Which of 14 crystals that contain titanium has a Debye temperature of 700 K, within 20 K? To answer this, the Debye temperature was calculated one candidate at a time using PET-MAD-S 1.6 in UPET. The table below gives the volume per atom for each candidate, taken from earlier calculations.

```
candidate     structure  volume per atom (Å³)
TiCrRu2O8          P2/m                  10.1
TiW2Si5Ge          I4mm                  13.8
Hf2Ti3C5           R-3m                  11.2
TiNbAl5Cu        P4/mmm                  15.3
Cs2TiWI6          P-3m1                  37.2
ZrTi2MoN4           R3m                  10.3
TiTaRu2          P4/mmm                  15.3
TiPdSi2          P2_1/m                  14.9
Ti2Ta2Si3Ge          Pm                  15.7
Ti3Pd2           I4/mmm                  16.0
ZrHf2Ti2N5          R3m                  10.9
TiTl2CdTe4        I-42m                  32.8
TiSnO3           P2_1/m                  14.6
Ti4Ta2WMoSi8       Amm2                  14.8
```

Previous results for crystals that contain titanium reveal a tendency for a larger volume per atom to accompany a lower Debye temperature, and the candidates were chosen with this in mind.

The search begins with TiNbAl5Cu, for which the calculation gives 574 K.

The value is below the target, so the search moves to a candidate with a smaller volume per atom. This is TiCrRu2O8, whose volume per atom is 10.1 Å³, and it gives 697 K.

This meets the target of 700 K within the tolerance, so the search ends with this crystal after two runs.